Search of crystals of space group P6_3/mmc for a wanted isotopically pure lattice thermal conductivity at 300 K

Calculations with PBEsol in VASP 6.6.1 were used to find, among 12 crystals of space group P6_3/mmc, one whose isotopically pure lattice thermal conductivity at 300 K is 43 W/(m K), within 7 W/(m K). One candidate was calculated at a time. The table below gives the transverse speed of sound for each candidate, as obtained in earlier calculations.

```json
[
  {"candidate": "LiNbO2", "transverse speed of sound (km/s)": 4.348},
  {"candidate": "MoN2", "transverse speed of sound (km/s)": 5.458},
  {"candidate": "Ge", "transverse speed of sound (km/s)": 2.952},
  {"candidate": "KZnAs", "transverse speed of sound (km/s)": 2.549},
  {"candidate": "C", "transverse speed of sound (km/s)": 12.273},
  {"candidate": "ScN", "transverse speed of sound (km/s)": 4.364},
  {"candidate": "LiNbS2", "transverse speed of sound (km/s)": 3.768},
  {"candidate": "NaNbSe2", "transverse speed of sound (km/s)": 2.743},
  {"candidate": "Sn", "transverse speed of sound (km/s)": 1.983},
  {"candidate": "NaNbS2", "transverse speed of sound (km/s)": 3.517},
  {"candidate": "GaCuO2", "transverse speed of sound (km/s)": 3.146},
  {"candidate": "InCuO2", "transverse speed of sound (km/s)": 2.394}
]
```

Among crystals of space group P6_3/mmc, earlier results indicate that the isotopically pure lattice thermal conductivity at 300 K is mostly higher where the transverse speed of sound is higher. This served as a guide in the search.

The first candidate taken was KZnAs, and its isotopically pure lattice thermal conductivity at 300 K came out as 3 W/(m K). To bring the result up, NaNbSe2 was taken next, as its transverse speed of sound of 2.743 km/s is higher. It gave 9 W/(m K). Too low a result was obtained, and the next candidate, Ge, was picked for its higher transverse speed of sound of 2.952 km/s. Its result is 46 W/(m K). This agrees with the target of 43 W/(m K) within the tolerance, and the search was concluded with this crystal. In total, three runs were made.